### Searching among crystals that contain mercury for a given formation energy

Among 14 crystals that contain mercury, which one has a formation energy equal to -0.30 eV/atom, to within 0.01 eV/atom? We answer this by calculating the formation energy of candidates in turn, using PBEsol in the unnamed code.

The known mean atomic masses of the candidates are these.

```
candidate	mean atomic mass (u)
HgPb2Te2Se (I4/mmm)	158
Cd4HgS5 (Imm2)	81
HgSn2Te2Se (I4/mmm)	129
HgZnTe2 (R3m)	130
AlGa3Hg2Se4 (Cm)	95
HgCdSe2 (P3m1)	118
Cd4HgTe4Se (Imm2)	124
LiCuHgPbTe4 (I-4)	124
Li2HgSiSe4 (Ama2)	70
Zn2CdHgTe4 (R3m)	119
Cd2HgSeS2 (Imm2)	95
AgHgN (P-6m2)	107
MgCdHg3Te5 (Imm2)	138
ZnCdHgTe3 (Imm2)	127
```

We are guided by earlier results for crystals that contain mercury: within this group, a higher mean atomic mass mostly goes with a higher formation energy. The search opens with HgZnTe2, which gives -0.25 eV/atom. Too high, so a lower mean atomic mass is wanted. We take ZnCdHgTe3 (127 u), which yields -0.30 eV/atom. This is the crystal that meets the target of -0.30 eV/atom, and we stop after two runs.